## Crystals that contain potassium screened for a prescribed minimum direct gap

This section describes a search among 10 crystals that contain potassium for a minimum direct gap of 1.83 eV, with a tolerance of 0.20 eV. Calculations are performed with PBEsol in GPAW, one candidate at a time. For each candidate, the mean nearest-neighbour distance obtained in earlier calculations is shown below.

| candidate | mean nearest-neighbour distance (Å) |
|---|---|
| KAlO2 (Fd-3m) | 2.1393 |
| KScF4 (I-4m2) | 2.0407 |
| KNa2ScF6 (Fm-3m) | 2.2684 |
| K4SnS4 (P-43m) | 2.7534 |
| K3As (Fm-3m) | 3.4715 |
| KAgF2 (P-3m1) | 2.5257 |
| KNa2PS4 (I-42m) | 2.3822 |
| K2Sn2Se5 (C2/c) | 2.7203 |
| K4ZnP2 (R-3m) | 2.8051 |
| K2LiVS4 (Fddd) | 2.4521 |

In earlier results for crystals that contain potassium, the minimum direct gap is mostly smaller when the mean nearest-neighbour distance is larger. The selection of candidates is based on this. As the first candidate, KNa2PS4 is calculated, and its minimum direct gap comes out as 2.45 eV. The last result exceeds the target. A candidate with a larger mean nearest-neighbour distance is therefore calculated: KAgF2 (2.5257 Å), which yields 1.80 eV. This is within the tolerance around the target of 1.83 eV, so this crystal is the one sought. The search is ended after two runs.